Using CHGNet 0.3.0 in the chgnet package, I search for the biaxial strain in the (001) plane that gives GaIn3N4 (Cm) a density of 6.429 g/cm³, with a tolerance of 0.010 g/cm³. Only the following settings can be used for a run: -2.4, -1.2, 0, +1.2 and +2.4 %.

The run at 0 % comes first and gives 6.551 g/cm³. So far the result has been too high. Stretching a crystal usually lowers its density, which is why I chose +2.4 % for the next run. The result was 6.434 g/cm³. With that, the target is met and no further runs are needed.